At which strain along [001] under uniaxial stress does the uniaxial stress of Ba2SrTi3O9 (P4/mmm) come to -2.485 GPa, within 0.200 GPa? This is determined with MACE-MPA-0 in MACE 0.3.16. No settings other than -1, -0.5, +0.5 and +1 % were considered in the runs.

A first run at -0.5 % gives -1.185 GPa. So far the value is too high. -1 % is tried next, since more stretching needs more tensile stress. It gives -2.433 GPa. This is within the tolerance, and the search is ended.